Among 13 films that contain silicon, we look for one with a work function of 4.467 eV ± 0.030 eV. Candidates are calculated one by one with PBE in VASP 6.6.1.

The mean nearest-neighbour distance of each candidate is known from earlier calculations and listed below.

<table>
<tr><th>candidate</th><th>crystal structure</th><th>film</th><th>mean nearest-neighbour distance (Å)</th></tr>
<tr><td>TiSi2(100)</td><td>Fddd</td><td>6.0 Å</td><td>2.492</td></tr>
<tr><td>HfPtSi(010)</td><td>Pnma</td><td>7.8 Å</td><td>2.529</td></tr>
<tr><td>SrSi(001)</td><td>Cmcm</td><td>6.1 Å</td><td>2.818</td></tr>
<tr><td>W3Si5Ge(010)</td><td>Fmm2</td><td>6.9 Å</td><td>2.532</td></tr>
<tr><td>Ni2SiGe(010)</td><td>Pmn2_1</td><td>5.3 Å</td><td>2.355</td></tr>
<tr><td>NiPtSi2(110)</td><td>Pmc2_1</td><td>9.0 Å</td><td>2.319</td></tr>
<tr><td>CoNiSiGe(001)</td><td>P2_1</td><td>9.2 Å</td><td>2.337</td></tr>
<tr><td>Ti2PdPtSi4(010)</td><td>–</td><td>13 Å, Pd at the surface</td><td>2.500</td></tr>
<tr><td>MnSi(001)</td><td>P2_13</td><td>9.0 Å</td><td>2.333</td></tr>
<tr><td>SrZnAlSi2(11-20)</td><td>P3m1</td><td>8.3 Å</td><td>2.608</td></tr>
<tr><td>TiTaSi2(100)</td><td>Cmmm</td><td>5.4 Å</td><td>2.598</td></tr>
<tr><td>Co2NiSi6(100)</td><td>Immm</td><td>7.6 Å</td><td>2.319</td></tr>
<tr><td>Ni3SiGe2(100)</td><td>–</td><td>8 Å, Si at the surface</td><td>2.333</td></tr>
</table>

Earlier results for films that contain silicon show that those with a larger mean nearest-neighbour distance mostly have a smaller work function. This guides the choice.

The first candidate is SrZnAlSi2(11-20). Its work function comes out as 3.962 eV. Too low, so next a crystal with a smaller mean nearest-neighbour distance: TiSi2(100), at 2.492 Å. It gives 3.986 eV. Since the value is too low, the next candidate has a smaller mean nearest-neighbour distance: CoNiSiGe(001), with 2.337 Å. Result: 4.448 eV. With this result the target 4.467 eV is met, and this crystal is the answer.